Matching a wanted formation energy within crystals that contain aluminium

This search looks among 11 crystals that contain aluminium for one whose formation energy equals −1.517 eV/atom, within 0.030 eV/atom. Candidates are calculated one after the other with PBE in Quantum ESPRESSO 7.5. Earlier calculations provide the mean nearest-neighbour distance for every candidate, as shown in the following table.

```
candidate          mean nearest-neighbour distance (Å)
AlCo2O4 (spinel)                                  1.87
InAlN2 (P4/nmm)                                   2.05
Al2GaSb3 (P3m1)                                   2.69
LiAl2Rh (Heusler)                                 2.61
TiTaAl6 (C2/m)                                    2.71
Al2CuAg (Imm2)                                    2.66
Al2PN (R-3m)                                      2.24
AlNO4 (I-4)                                       1.45
Al2Ni3Pt3 (Pmmm)                                  2.58
TaAlCoNi (P4mm)                                   2.52
ScZr2Al (Heusler)                                 3.01
```

Previous results for crystals that contain aluminium point to a common trend, in which candidates with a larger mean nearest-neighbour distance mostly have a higher formation energy. This trend is used to pick the next candidate.

For the first candidate, Al2GaSb3, the calculation gives −0.171 eV/atom. To bring the value down, the next candidate should have a smaller mean nearest-neighbour distance. The choice is AlCo2O4, at 1.87 Å, which gives −1.528 eV/atom. That meets the target of −1.517 eV/atom within the tolerance, and the search stops after two runs.